The aim here is to find the strain along [010] under uniaxial stress that gives AlIn2Se3 (P1) a minimum direct gap of 1.99 eV, within 0.01 eV. I ran the calculations with MVS in VASP 6.6.1. All structures come from an earlier relaxation with HSE06+D3, and I used them as they were. The settings are limited to 0, +1.2, +2.4 and +3.6 %, so any run has to use one of them.

The first run, at 0 %, gave 2.13 eV. My first run used a setting at one end of the available range, and its value was already too high. That left only the settings on one side, so I ran +2.4 % next, which gave 2.11 eV. Since the last step helped but fell short, I moved on to +3.6 %, which gave 1.99 eV. The value of 1.99 eV at +3.6 % is close enough to 1.99 eV. In total I needed three runs.